# Tuning the density of WMoO6 (P4mm) by means of the biaxial strain in the (001) plane

The aim here is to find the biaxial strain in the (001) plane at which WMoO6 (P4mm) has a density of 5.698 g/cm³, within 0.002 g/cm³, using PBEsol calculations in GPAW. Only the settings -3, -2, -1 and 0 % are available for runs in this workflow.

At 0 %, the initial run yields 5.606 g/cm³.
Because stretching a crystal usually lowers its density and the current value is too low, the workflow selects -1 % as the next setting. It returns 5.660 g/cm³.
Drawing a straight line through the two most recent points suggests about -1.7 %. The closest setting that can be used is -2 %, yielding 5.694 g/cm³.
Since the value has moved towards the target but not reached it, -3 % is tried next, with a result of 5.698 g/cm³.
With this value inside the tolerance, the workflow finishes.